Crystals that contain calcium and their effective electron masses: finding a match

We have 14 crystals that contain calcium and want one whose effective electron mass is 0.315 mₑ, plus or minus 0.040 mₑ. One candidate at a time, we calculate it with PBE in VASP 6.6.1.

From earlier calculations, we already know the band gap of each candidate:

| candidate | band gap (eV) |
|---|---|
| SrCaZr2Nb4O16 (C2) | 3.167 |
| CaSc2S4 (spinel) | 1.961 |
| SrCaZr2O6 (P4/mmm) | 3.303 |
| CaZrO3 (Cm) | 3.090 |
| CaZnCd2O4 (P1) | 0.745 |
| Ca4Al6SO12 (I-43m) | 3.727 |
| BaCaWPbO6 (I-4) | 2.706 |
| BaCa2AsP (P4mm) | 1.652 |
| CaZrTiPbO6 (F-43m) | 2.482 |
| CaSc2Si2O8 (P-3c1) | 4.769 |
| NaCa2LaTi4O12 (P-42m) | 1.882 |
| Ba2CaSn3O9 (P4/mmm) | 0.630 |
| Ca3Zn2O5 (R-3m) | 2.740 |
| Ca6SbAsN2 (Fm-3m) | 0.562 |

So for crystals that contain calcium, the earlier results suggest a rule: when the band gap is larger, the effective electron mass is mostly larger too. We use that to pick candidates.

1. The first candidate is NaCa2LaTi4O12, which gives 0.691 mₑ.
2. We're over the target, so the next candidate should have a smaller band gap. Ca6SbAsN2 has 0.562 eV, and it comes out at 0.214 mₑ.
3. The linear estimate says a band gap of about 0.841 eV. The best match left is CaZnCd2O4, with 0.745 eV, and it comes out at 0.180 mₑ.
4. The rule of thumb doesn't hold for CaZnCd2O4: the result got further from the target, so other things matter besides the band gap. We're under the target, so the next candidate should have a larger band gap. BaCa2AsP has 1.652 eV, and it comes out at 0.312 mₑ.

This result falls within the tolerance, which makes this crystal the one being looked for.